**MgAlInO4 (R3m): finding the share of In replaced by Sc that gives the wanted lattice parameter c**

The task is to find the share of In replaced by Sc that brings the lattice parameter c of MgAlInO4 (R3m) to 25.0702 Å, within 0.0200 Å. Calculations with PBEsol in VASP answer it. We restrict the search to 0, 33.3, 66.7 and 100 %, since the setup allows runs at these settings only.

Our first run uses 100 % and returns 24.8365 Å. Because the first run starts at the end of the available range and falls short of the target, the search continues only on the remaining side. Setting 66.7 % follows and yields 24.9780 Å. By a linear estimate, the target lies at about 45 %. The run at 33.3 %, the nearest available setting, gives 25.0809 Å. The value is close enough to 25.0702 Å, so no further runs follow.

For reference, the table below gives each run described so far, in the order of execution.

```
share replaced (%),c (Å)
100,24.8365
66.7,24.9780
33.3,25.0809
```